HfSn3O8 (P-4m2): finding the pressure that gives the wanted mean nearest-neighbour distance

The mean nearest-neighbour distance of HfSn3O8 (P-4m2) should come to 2.0307 Å (tolerance 0.0010 Å). The pressure is varied, and each setting is calculated with PBE in VASP 6.6.1. Calculations are limited to 0, 4, 8 and 16 GPa.

Run 1, at 4 GPa, yields 2.0448 Å. So far the value is too high. Known from physics: pressure usually brings the atoms closer together. Next run uses 8 GPa and gives 2.0398 Å.

A straight line through the last two runs reaches the target at about 15.3 GPa. The nearest available setting is 16 GPa, which gives 2.0306 Å. Target reached, and the search ends after three runs.